Question: at which thickness of a film with (110) faces does the minimum direct gap of ZnS (zinc blende) reach 2.863 eV, within 0.020 eV? Calculations with PBE in VASP are used to answer it. Structures used here had been relaxed beforehand with PBEsol. Runs are available only at 3.8, 7.6, 11.4 and 15.1 Å.

First, at 15.1 Å: 2.403 eV. Too low at the extreme setting means every candidate left lies on one side of it. The next run uses 7.6 Å and returns 2.552 eV. Continuing in the same direction to 3.8 Å yields 2.864 eV. Since this is within tolerance, the search ends after three runs.